The mean nearest-neighbour distance of Mg2VGaP4 (I-4) depends on the biaxial strain in the (100) plane. Which biaxial strain in the (100) plane gives 2.377 Å, within 0.001 Å? optB88-vdW calculations in SIESTA 5.4.2 are used to find out. Runs are available only at -1, 0, +1 and +2 %.

Starting at 0 % gives 2.370 Å. So far the value is too low. The search moves to +1 % because stretching a crystal usually moves its atoms apart. Result: 2.373 Å. A straight line through the last two runs reaches the target at about +2.3 %. The nearest setting available is +2 %. It gives 2.377 Å. This is within the tolerance. The search ends.